**Determination of the thickness of a hydrogen-capped film with (10-10) faces at which SiGe (wurtzite) attains a specified ionisation energy**

At what thickness of a hydrogen-capped film with (10-10) faces does the ionisation energy of SiGe (wurtzite) reach 4.26 eV, within 0.01 eV? Calculations with PBEsol in GPAW 26.7.0 are used to answer this. The available runs are limited to the settings 6.8, 10.2, 13.6 and 16.9 Å.

A first run at 13.6 Å gives 4.31 eV. This is too high, and a single run cannot show which way to move, so a second run is made at 6.8 Å. It gives 4.53 eV. The previous step led away from the target. Reversing direction, a run at 16.9 Å yields 4.26 eV. That result lies within the tolerance, and the search is complete.